**Finding the shear strain between [100] and [010] at which Co4Ni2Ir (Cm) reaches a given mean nearest-neighbour distance**

In this exercise, the shear strain between [100] and [010] is varied until the mean nearest-neighbour distance of Co4Ni2Ir (Cm) equals 2.4110 Å within 0.0008 Å. The values are calculated with LDA using VASP. The admissible settings for a run are 0, +1.8, +3.6 and +5.4 %. No other values can be treated.

We begin at +5.4 %, which yields 2.3962 Å. The first run was placed at one end of the range of settings, and its result came out too low. Only settings on one side are left to try, so the search moves to +1.8 %, which gives 2.4105 Å. This lies within the tolerance of the target, and the search ends here after two runs.